Question: which of 11 crystals of space group P1 has a formation energy of −0.28 eV/atom, within 0.05 eV/atom? The formation energy is calculated with PBE in the unnamed code, one candidate at a time. Earlier calculations already provide the volumes per atom of the candidates, shown here:

```
candidate      volume per atom (Å³)
Sn4S3O5                       16.45
Al3Ga2InN6                    11.80
Al5Ga4In3As12                 24.94
Y2Al2GaInN6                   13.83
Mg2Zn2Si4P5N3                 16.18
AlIn5SbAs3PN                  26.25
MnZnO2                        12.67
YAl6InO12                     11.10
Mg4SiGe3N8                    12.40
AlGa5Sb2As4                   25.65
Co2NiCu3Ir2                   12.40
```

Earlier results for crystals of space group P1 show that a larger volume per atom mostly goes with a higher formation energy, which guides the choice.

Starting with YAl6InO12, the calculated formation energy is −2.79 eV/atom. The result is too low. Next comes AlIn5SbAs3PN, whose volume per atom is larger (26.25 Å³). It gives −0.13 eV/atom. The linear estimate from the last two results is a volume per atom of about 25.40 Å³. The closest remaining candidate is AlGa5Sb2As4, at 25.65 Å³: −0.29 eV/atom. This is the crystal that was wanted, and the search ends.